## Search among crystals that contain germanium for a specified minimum direct gap

For a set of 11 crystals that contain germanium, a candidate with a minimum direct gap of 4.554 eV, within 0.100 eV, was sought. The calculations were performed with SIESTA and AM05, one candidate at a time. Prior to these calculations, all structures were relaxed at the r2SCAN level.

The mean atomic mass of each candidate, which is already known, is listed in the following table.

```
candidate	structure	mean atomic mass (u)
Hf2SiGeO8	I-4	48.81
ZrGeO4	Pmn2_1	37.98
SiGeO4	P6_3mc	27.45
Si3Ge3N8	R3	29.59
GeSnO4	I-4m2	42.56
TiSi2GeO8	P3m1	25.39
Ti2Pt2SiGe	R3m	97.77
TiGeO4	P312	30.75
Si2Ge3Sn	Imm2	65.46
HfGeO4	Pmmn	52.52
ZnGeP2	I-42d	49.99
```

Among crystals that contain germanium, a higher mean atomic mass has been found in earlier results to go mostly with a smaller minimum direct gap, and the selection was guided accordingly. Initially, ZrGeO4 was calculated, and its minimum direct gap was found to be 1.791 eV. As the value was too low, TiSi2GeO8 was taken next because of its lower mean atomic mass of 25.39 u. A value of 4.563 eV was obtained. With this value, the crystal sought was found, and no further candidates were examined.